Screening of crystals of space group Cmcm for a specified lattice parameter a

The question is which of 10 crystals of space group Cmcm has a lattice parameter a of 3.815 Å, within 0.050 Å. The lattice parameter a is calculated with rVV10 in VASP 6.6.1, one candidate at a time. The following table lists the candidates with their previously known mean atomic masses.

| candidate | mean atomic mass (u) |
|---|---|
| MoS3 | 48.0 |
| MoO3 | 36.0 |
| CoPbH3 | 53.8 |
| Sn2Te | 121.7 |
| Ge2Te | 91.0 |
| NbSi2 | 49.7 |
| WSe3 | 105.2 |
| Si2Te | 61.3 |
| TiAl2 | 33.9 |
| MoSe3 | 83.2 |

The choice was guided by earlier results for crystals of space group Cmcm, in which a higher mean atomic mass usually accompanied a larger lattice parameter a.

Starting with Ge2Te, the calculation gives a lattice parameter a of 4.238 Å. This is too high, so a crystal with a lower mean atomic mass is taken next: Si2Te, with a mean atomic mass of 61.3 u. It gives 4.013 Å. According to a linear estimate, the target corresponds to a mean atomic mass of about 35.2 u. The candidate closest to this among those left is MoO3 (36.0 u), with a result of 3.797 Å. This crystal is therefore the one that was sought, and the search ended there.